**Screening of crystals that contain oxygen with respect to maximum zone-centre phonon frequency without LO shift**

The aim was to find which of 9 crystals that contain oxygen has a maximum zone-centre phonon frequency without LO shift of 1182.0 cm⁻¹ to within 10.0 cm⁻¹. Candidates were calculated one after another with SevenNet 0.13.0 at the SevenNet-l3i5+D3(BJ) level. The following table lists the candidates together with their mean nearest-neighbour distance, taken from earlier calculations.

| candidate | structure | mean nearest-neighbour distance (Å) |
|---|---|---|
| Nb2Mo2O11 | R-3m | 1.831 |
| BaCaTi2O6 | R3m | 2.030 |
| GeCO4 | F-43m | 1.433 |
| Lu2YTiO6 | R32 | 2.048 |
| LuNbO4 | P-4m2 | 2.092 |
| Mg2HfTiO6 | Pmm2 | 1.927 |
| LiTaO3 | R3c | 1.949 |
| YScAl2O6 | P-3m1 | 1.923 |
| ZrTiNb2O8 | P-42m | 1.981 |

For crystals that contain oxygen, earlier results indicate that the maximum zone-centre phonon frequency without LO shift is mostly lower when the mean nearest-neighbour distance is larger. This relation was applied in selecting the candidates.

Initially, Lu2YTiO6 was calculated, and its maximum zone-centre phonon frequency without LO shift was found to be 611.3 cm⁻¹. Since the value fell short of the target, GeCO4, with a smaller mean nearest-neighbour distance of 1.433 Å, was calculated next, yielding 1181.1 cm⁻¹. Agreement within the tolerance was thereby obtained, and the search among the crystals was ended after two runs.